# Screening crystals of three elements for a target longitudinal speed of sound

The question is which of 9 crystals of three elements has a longitudinal speed of sound of 6.909 km/s, within 0.200 km/s. The longitudinal speed of sound is calculated one candidate at a time with PBEsol in VASP.

Each candidate's mean atomic mass is already known. The table below shows these values.

\begin{tabular}{lrr}
\hline
candidate & structure & mean atomic mass (u) \\
\hline
Al3P2N & P3m1 & 26 \\
TaNbAl6 & Cmmm & 54 \\
LuScO3 & R3m & 54 \\
Al2PN & P3m1 & 25 \\
GeSnO4 & I4\_1/a & 43 \\
Zr3GeO8 & P-43m & 40 \\
MgCuBi & half-Heusler & 99 \\
TiGeO3 & cubic perovskite & 34 \\
SnPbTe2 & R-3m & 145 \\
\hline
\end{tabular}

Within crystals of three elements, the mean atomic masses and longitudinal speeds of sound from earlier results mostly move in opposite directions. A higher mean atomic mass thus points to a lower longitudinal speed of sound. This guides which candidate is tried next.

The first candidate is TiGeO3. Its longitudinal speed of sound comes out as 7.985 km/s. The result exceeds the target. So we choose TaNbAl6, whose mean atomic mass is higher at 54 u. Its result is 7.004 km/s. The tolerance is met by this crystal. The search took two runs in total.